### Searching crystals that contain indium for a given formation energy

The aim is to find, among 12 crystals that contain indium, a crystal whose formation energy is −0.5777 eV/atom to within 0.0800 eV/atom. Candidates were calculated one after another using RPBE in GPAW 26.7.0.

The following table lists the mean nearest-neighbour distance of each candidate, taken from earlier calculations.

\begin{tabular}{lr}
\hline
candidate & mean nearest-neighbour distance (Å) \\
\hline
InP (rock salt) & 2.79 \\
AlInO3 (R3c) & 1.97 \\
GaInN2 (R-3m) & 2.23 \\
AlIn3O6 (R3) & 2.04 \\
InAuPd3Sn (P3m1) & 2.77 \\
InP (NiAs type) & 2.81 \\
Ga2InSbP2 (P3m1) & 2.49 \\
Al3InO6 (R3) & 1.93 \\
Al5InP6 (P3m1) & 2.41 \\
ScInN2 (P3m1) & 2.14 \\
In2O3 (R-3c) & 2.17 \\
Al5InSb6 (P3m1) & 2.72 \\
\hline
\end{tabular}

Within crystals that contain indium, the mean nearest-neighbour distance and the formation energy have mostly risen together in earlier results, those with a larger mean nearest-neighbour distance having a higher formation energy. The next candidate is chosen accordingly. The search begins with InP (NiAs type), which gives 0.0800 eV/atom. As the result exceeds the target, the search moves to a smaller mean nearest-neighbour distance. The next candidate, Ga2InSbP2 (2.49 Å), yields −0.2512 eV/atom. Linear estimate from the last two points: target at a mean nearest-neighbour distance of about 2.17 Å. Closest remaining candidate: In2O3, at 2.17 Å. Result: −1.3802 eV/atom. Linear estimate from the last two results: a mean nearest-neighbour distance of about 2.40 Å. The closest remaining candidate is Al5InP6, at 2.41 Å. It gives −0.5527 eV/atom. This is the crystal that was looked for, and the search concludes after four runs.